Picking a crystal by its elastic constant C12: a look at crystals of space group P-62m

Out of 12 crystals of space group P-62m, which one comes to an elastic constant C12 of 126 GPa, within 8 GPa? We check the candidates one after another with r2SCAN in the unnamed code.

The mean nearest-neighbour distance of every candidate is known from previous calculations. Here they are:

```
candidate	mean nearest-neighbour distance (Å)
YAgGe	2.8081
Zr12MnNiTe4	2.8069
TaW2N3	2.2002
ThNa2F6	2.2661
BaCl2	3.1574
TaMo2N3	2.1886
Ta2VN3	1.9992
TaC	2.1624
YMgAg	2.9235
Fe6Ge2B	2.2618
YAgSi	2.7778
ThCs2F6	2.4899
```

Previous results give us a rule of thumb for crystals of space group P-62m. When their mean nearest-neighbour distance is larger, their elastic constant C12 is mostly lower, and this guides the choice.

ThCs2F6 goes first, and its elastic constant C12 comes out at 36 GPa.

The result is below the target, so we turn to a crystal with a smaller mean nearest-neighbour distance, namely TaC (2.1624 Å), which gives 261 GPa.

The linear estimate from the last two results is a mean nearest-neighbour distance of about 2.3589 Å. That makes ThNa2F6, with 2.2661 Å, the nearest remaining match, and it gives 47 GPa.

Drawing a straight line through the last two points suggests a mean nearest-neighbour distance of roughly 2.2278 Å. The nearest remaining candidate is TaW2N3 (2.2002 Å), which gives 207 GPa.

That is too high, so the next pick has a larger mean nearest-neighbour distance: Fe6Ge2B, at 2.2618 Å. It gives 126 GPa.

That settles it: this crystal is the one we were after.